At which biaxial strain in the (001) plane does the volume per atom of Mg4HfTiO8 (P222_1) reach 11.333 Å³, within 0.010 Å³? We answer this with PBEsol calculations in VASP. Only the settings 0, +0.8, +1.6 and +2.4 % are available for runs.

The first run, at 0 %, gives 11.157 Å³. So far the result is too low. It is known that stretching a crystal usually gives it more volume, so +1.6 % is the next setting to try. It gives 11.304 Å³. The change was in the right direction but too small. A run at +2.4 % yields 11.371 Å³. No setting reaches the target. +1.6 % and +2.4 % are neighbouring settings whose results bracket 11.333 Å³, but neither lies within the tolerance. The closer one is +1.6 %, with 11.304 Å³. A straight line between the two results reaches the target at about +1.95 %.